Finding which of the 11 crystals that contain cadmium has a bulk modulus of 41.7 GPa, within 3.0 GPa, meant calculating the candidates one after the other, which I did with MACE-MPA-0+D3(BJ) in MACE.

The table below lists the volume per atom of each candidate, taken from earlier calculations.

| candidate | structure | volume per atom (Å³) |
|---|---|---|
| SrCd2O3 | Immm | 15.0 |
| La2CdSnO6 | P2_1/c | 14.3 |
| MgZn2CdS4 | Pm | 21.5 |
| Mg4ZnCdO6 | Cm | 12.6 |
| Zn2CdTe3 | Cmc2_1 | 30.7 |
| Mg5CdTe5Se | Cm | 32.2 |
| Zn2CdHgSe3S | Pm | 24.9 |
| InTl3CdAs4Se | R3m | 29.6 |
| Zn2Be3Cd2Te7 | R3m | 27.3 |
| MgZnCdO3 | Cm | 13.3 |
| MgCd2Te2Se | Cm | 32.1 |

Since earlier results for crystals that contain cadmium show that a larger volume per atom mostly comes with a lower bulk modulus, I let this guide the choice.

1. The search began with SrCd2O3, at 96.2 GPa.
2. This was too high, which called for a larger volume per atom. I chose Zn2Be3Cd2Te7 at 27.3 Å³, and the result was 54.5 GPa.
3. A linear estimate from the last two results gives a volume per atom of roughly 31.1 Å³, so I took Zn2CdTe3, the nearest of those left at 30.7 Å³, and got 48.7 GPa.
4. To bring the value down, the next candidate needed a larger volume per atom, so I took Mg5CdTe5Se (32.2 Å³), which gave 40.3 GPa.

This is therefore the crystal the search was meant to find, reached after four runs.